Calculations with r2SCAN in VASP were performed for one candidate at a time, in order to identify among 14 crystals that contain sulfur one whose mean nearest-neighbour distance is 2.5131 Å, within 0.0200 Å.

For all candidates, the mean atomic mass is known in advance, as listed below.

```
candidate   structure  mean atomic mass (u)
Mg2TeS          I-42d                 52.07
BeHgS2            R3m                 68.43
Mg3HgSe2S2       P3m1                 61.95
Cd2SeS         P4/mmm                 83.96
PdSnTe2S2        P2/m                 90.74
YTlS2            R-3m                 89.35
Ge4TeSeS2        Pmmm                 70.15
Y2SbTe2S        P-3m1                 97.81
In4Cu4SeS7       Imm2                 63.55
ZnIn4CdS8       F-43m                 63.82
MgPb2Se2S       P-3m1                104.78
BiSI             Pnma                122.65
ZnPbS2         P4/mmm                 84.17
Ge3Se2S          Immm                 67.98
```

Among crystals that contain sulfur, a higher mean atomic mass has been found in earlier results to go mostly with a larger mean nearest-neighbour distance, and the choice of candidates was guided accordingly.

The first candidate is In4Cu4SeS7, whose mean nearest-neighbour distance was calculated as 2.3607 Å.

Too low a result led to the choice of a crystal with a higher mean atomic mass, namely Ge4TeSeS2 (70.15 u), which yielded 2.7782 Å.

A straight line through the last two results places the target at a mean atomic mass of about 65.96 u. Of the remaining candidates, Ge3Se2S comes nearest (67.98 u), and it gave 2.7460 Å.

This result is too high, so a candidate with a lower mean atomic mass was taken next: ZnIn4CdS8, with a mean atomic mass of 63.82 u. It gave 2.5044 Å.

This crystal was therefore identified as the one sought, after four runs.